The aim was to find the biaxial strain in the (111) plane for which the strain normal to the plane of Hf3N4 (I-43d) equals 1.638 % within 0.200 %. All runs used PBE in VASP 6.6.1. Calculations are available only at the following settings: -2, -1, +1 and +2 %.

The first run, at +2 %, gives -1.532 %. Because a crystal that is stretched in a plane usually gets thinner across it, a value that is too low indicates on which side the target lies. The next run was therefore made at -1 % and yielded 0.757 %. A linear estimate from the last two results places the target near -2.2 %. At the closest available setting, -2 %, we obtain 1.558 %. The result is within the tolerance, so no further runs were required.

The complete set of runs is given in the following table, ordered as they were performed.

| strain (%) | normal strain (%) |
|---|---|
| 2 | -1.532 |
| -1 | 0.757 |
| -2 | 1.558 |